## Share of Pd replaced by Ni as a handle on the density of states near the Fermi level of CuPd2Sn (Pmmm)

We look for the share of Pd replaced by Ni at which CuPd2Sn (Pmmm) has a density of states near the Fermi level of 0.43 states/eV per atom, within 0.01 states/eV per atom, using r2SCAN+rVV10 in the unnamed code. Runs are possible only at the following settings: 0, 25, 62.5, 87.5 and 100 %.

Our first run is at 62.5 %. It yields 0.51 states/eV per atom. This is too high, and one run does not tell us which way to go. A second run at 25 % gives 0.46 states/eV per atom. A linear estimate from the last two runs puts the target near 2 %. We run at 0 %, the closest setting available, and get 0.43 states/eV per atom. That is within the tolerance, which ends the search after three runs.